The question is which of 15 crystals that contain tellurium has a mean nearest-neighbour distance of 2.8692 Å, within 0.0200 Å. The mean nearest-neighbour distance is calculated with r2SCAN in GPAW, one candidate at a time.

The mean atomic mass of each candidate is already known and is listed in the following table.

```json
[
  {"candidate": "AsTe (rock salt)", "mean atomic mass (u)": 101.26},
  {"candidate": "HgPb2Te3 (P-3m1)", "mean atomic mass (u)": 166.30},
  {"candidate": "BeTe (wurtzite)", "mean atomic mass (u)": 68.31},
  {"candidate": "In2TeS (Ima2)", "mean atomic mass (u)": 97.32},
  {"candidate": "Y3AgAs2Te2 (P-4m2)", "mean atomic mass (u)": 97.45},
  {"candidate": "Rb2TeBrF6 (Fm-3m)", "mean atomic mass (u)": 49.24},
  {"candidate": "CdCu2SiTe3Se (Cm)", "mean atomic mass (u)": 91.17},
  {"candidate": "BaSrTi2Te6 (P-6m2)", "mean atomic mass (u)": 108.63},
  {"candidate": "Mg3ZnTe4 (P-43m)", "mean atomic mass (u)": 81.09},
  {"candidate": "NbTe4 (P4/mcc)", "mean atomic mass (u)": 120.66},
  {"candidate": "CdTe (rock salt)", "mean atomic mass (u)": 120.00},
  {"candidate": "Mg3SnTe2Se2 (Pmmm)", "mean atomic mass (u)": 75.60},
  {"candidate": "AuSbTeSe (R3m)", "mean atomic mass (u)": 131.33},
  {"candidate": "PdTe (zinc blende)", "mean atomic mass (u)": 117.01},
  {"candidate": "Cd2TeSe (Cm)", "mean atomic mass (u)": 107.85}
]
```

In earlier results for crystals that contain tellurium, the mean atomic mass and the mean nearest-neighbour distance mostly rise together, and this relation guided which candidate came next.

For Y3AgAs2Te2, the first crystal calculated, the mean nearest-neighbour distance is 2.8093 Å.

Since the value falls short of the target, the next candidate is Cd2TeSe, whose mean atomic mass is higher at 107.85 u. Its result is 2.7051 Å.

With Cd2TeSe, the result moved away from the target despite the rule of thumb, a sign that the mean atomic mass does not account for everything. As the value is below the target, AuSbTeSe is chosen next for its higher mean atomic mass of 131.33 u, and it gives 2.8859 Å.

Its result meets the target of 2.8692 Å within the tolerance, which identifies it as the crystal sought.